## Choosing the share of Th replaced by Sc for a desired mean nearest-neighbour distance in Th (fcc)

At which share of Th replaced by Sc does the mean nearest-neighbour distance of Th (fcc) come to 3.5532 Å, within 0.0100 Å? This is determined here with r2SCAN+rVV10 calculations carried out in VASP. For this question, the available settings are 0, 25, 50, 75 and 100 %. Runs at any setting in between cannot be made.

The search begins at 50 %, where the result is 3.3867 Å. This is too low, and a single run does not show which way the setting should move, so a second run is made at 100 %. It gives 3.2773 Å. Since the last step led away from the target, the setting is moved to the opposite side, to 0 %, and gives 3.5516 Å. This is close enough to the target to end the search, which took three runs in total.